Task: find the strain along [0001] under uniaxial stress at which the band gap of KNbO3 (R3m) reaches 2.577 eV, within 0.010 eV. We answer this with PBE calculations in Quantum ESPRESSO. Pick the setting from this list: -2, -1, 0, +1 and +2 %. Other values cannot be run.

The first run is at 0 %. It gives 2.459 eV. This falls short of the target. One point is not enough to choose a direction. At -2 % we get 2.345 eV. A straight line through the last two points crosses the target near +2.1 %. The closest setting we can run is +2 %. It gives 2.581 eV. The result is within the tolerance. The search is done.